Searching nitrogen-doped crystals for a target substitution energy

The question is which of the 11 nitrogen-doped crystals reaches a substitution energy of 3.8 eV within 0.1 eV. Each candidate gets its own calculation with PBEsol in Quantum ESPRESSO.

Earlier calculations provide the change in volume per atom of every candidate. The table shows them.

| candidate | crystal structure | defect | change in volume (%) |
|---|---|---|---|
| KNb4O5F | P4/mmm | N-doped, cell of 33 atoms | -0.10 |
| ZrSi3O8 | C2 | N-doped, cell of 24 atoms | 1.97 |
| Pb4SeS3 | P4/mmm | N-doped, cell of 32 atoms | -1.75 |
| Ta2O5 | C2/m | N-doped, cell of 28 atoms | 0.84 |
| Mg2TiO4 | Imma | N-doped, cell of 28 atoms | 1.02 |
| RhO2 | P4_2/mnm | N-doped, cell of 24 atoms | 0.14 |
| AlInCu2O4 | P2/m | N-doped, cell of 32 atoms | 0.27 |
| Na2PHO4 | P2_1 | N-doped, cell of 32 atoms | 1.28 |
| Na3SbO3 | I-43m | N-doped, cell of 28 atoms | 1.42 |
| LiInO | P4/mmm | N-doped, cell of 24 atoms | 0.87 |
| MnS | R-3m | N-doped, cell of 28 atoms | -4.98 |

Earlier results on nitrogen-doped crystals give a trend. Where the change in volume per atom is larger, the substitution energy is mostly higher. The choice of candidate follows it. First comes N-doped Na2PHO4, with a substitution energy of 5.3 eV. The value is too high. So the next pick is N-doped KNb4O5F, whose change in volume per atom is smaller, at -0.10 %. It gives 2.3 eV. A straight line through the last two results puts the target at a change in volume per atom of about 0.59 %. Of the candidates left, N-doped Ta2O5 is closest, at 0.84 %. It gives 4.9 eV. By a straight line through the last two results, the target lies near a change in volume per atom of 0.44 %. N-doped AlInCu2O4 comes closest among the rest (0.27 %) and gives 3.8 eV. This crystal meets the target of 3.8 eV. The search stops here.